## A target mean nearest-neighbour distance among crystals of space group C2

Which of 11 crystals of space group C2 reaches a mean nearest-neighbour distance of 2.02 Å, within 0.02 Å? We answer by computing candidates in turn with PBEsol in Quantum ESPRESSO 7.5.

We list the candidates together with their known mean atomic masses.

```
candidate     mean atomic mass (u)
AlB2BiO6                        35
Al8Cu3Rh                        42
Al2In5N7                        52
ZrHf2TiNb2N6                    64
Ga2Cd4AgAuO8                    64
ZrSi3O8                         25
MgZn2CdSi2O8                    32
TiSi3O8                         22
HfSi3O8                         33
Si2GeO6                         25
TaNb3Ga4O16                     41
```

Previous results on crystals of space group C2 indicate that the mean nearest-neighbour distance is mostly larger where the mean atomic mass is higher. The search relies on this trend. The search begins with TiSi3O8. Its mean nearest-neighbour distance is 1.63 Å. The result is too low. We therefore pick a crystal with a higher mean atomic mass: TaNb3Ga4O16, at 41 u. It gives 1.92 Å. The last two results define a straight line. It meets the target at a mean atomic mass of roughly 48 u. We take Al2In5N7 (52 u), the nearest candidate left, and obtain 2.01 Å. It matches 2.02 Å within the tolerance. The search ends after three runs.